At which biaxial strain in the (0001) plane does the in-plane stress of Zr3Hf2N5 (R-3m) come to 10.8 GPa? The tolerance is 1.0 GPa. Runs are done with PET-MAD-S 1.6 in UPET. Calculations can be done for -3, -1.5, +1.5 and +3 % and for no other settings.

The first run is at -3 %. It gives -11.2 GPa. More stretching needs more tensile stress. The value so far is too low. So -1.5 % is tried next. It gives -5.5 GPa. By a straight line through the last two results, the target lies near +2.8 %. +3 % is the closest setting available. It yields 10.7 GPa. The target was 10.8 GPa. This result is within the tolerance. No further runs are needed.